Crystals that contain selenium screened for a given volume per atom

The aim was to find which of 15 crystals that contain selenium had a volume per atom of 58.9 Å³, within 1.0 Å³. The volume per atom was calculated for one candidate at a time with PBE in VASP. Each candidate's mean atomic mass, known beforehand, is given in the table below.

```
candidate	structure	mean atomic mass (u)
Tl2Se	rutile	163
PtSnSe3	cubic perovskite	110
NaSe3	Cu3Au type	65
Mg3TeSe2	P-3m1	60
In5Bi7Te5Se7	P1	134
B2Se	P4/mmm	34
Zn5BeSe6	C2	67
WSbSe3	cubic perovskite	109
PtWSe4	I-42m	116
Ag2HgSiSe4	I-4	95
B2Se	cubic Laves	34
ZnSe7	Fm-3m	77
Ga2Ge2Se3	P-62m	75
Mg4Se	P-3m1	35
ScInTeSe	Cm	92
```

Earlier results for crystals that contain selenium showed that those with a higher mean atomic mass mostly had a larger volume per atom. This guided the choice of candidates. The calculation for Mg4Se, taken first, gave 24.3 Å³. Being too low, the result pointed to a higher mean atomic mass. In5Bi7Te5Se7 (134 u) was calculated next and gave 31.5 Å³. Too low, so the search moved to a higher mean atomic mass, choosing Tl2Se at 163 u. It gave 59.4 Å³. This one fell within the tolerance and was taken as the result of the search for 58.9 Å³.